Among 16 crystals of space group P-6m2 that contain copper, we search for one whose elastic constant C11 equals 267 GPa to within 20 GPa. Each candidate is calculated in turn with PET-OMAD-S in UPET. Earlier calculations provide the volume per atom for all of the candidates, summarised in the table that follows.

| candidate | volume per atom (Å³) |
|---|---|
| CuRh3 | 13.074 |
| Li6GaCu | 15.448 |
| Al2CuPt | 14.159 |
| Cu3AuSn4 | 19.259 |
| La2Cu2SnPb | 24.102 |
| ZnCu6Ge | 11.978 |
| Cu2BiSb | 19.767 |
| InCuAu2 | 17.032 |
| NiCu3 | 11.027 |
| CuIr3 | 13.556 |
| InCuPd2 | 15.612 |
| CuSn4As3 | 22.765 |
| ZrTaCu2 | 15.845 |
| Cu6RhIr | 12.028 |
| Li6ZnCu | 15.564 |
| Ga2CuSiN4 | 10.311 |

Earlier results for crystals of space group P-6m2 that contain copper show that those with a larger volume per atom mostly have a lower elastic constant C11. This trend guides the choice among the candidates.

We begin with ZnCu6Ge, for which the calculation gives 191 GPa. As the value is too low, the next candidate should have a smaller volume per atom. For Ga2CuSiN4, with 10.311 Å³, the calculation gives 352 GPa. The last two results, joined by a straight line, point to a volume per atom of about 11.191 Å³. We take NiCu3, whose volume per atom of 11.027 Å³ is closest, and obtain 262 GPa. That crystal meets the target within the tolerance, so the search concludes here, having taken three runs.